# Tuning the ionisation energy of GaS (P-6m2) by number of layers

At which number of layers does the ionisation energy of GaS (P-6m2) reach 6.286 eV, within 0.030 eV? PBE+D3(BJ) calculations in VASP answer this. Only 1, 2, 3 and 4 layers are available as settings for the runs.

The run at 3 layers comes first and returns 5.798 eV. Since one run cannot tell which way raises the value, the next run is at 4 layers, giving 5.697 eV. Since the step went the wrong way, 2 layers on the other side is next. It gives 5.952 eV. Right direction, too small a step. The next run is further on, at 1 layer, and gives 6.289 eV. The result is close enough to 6.286 eV, and the search ends here.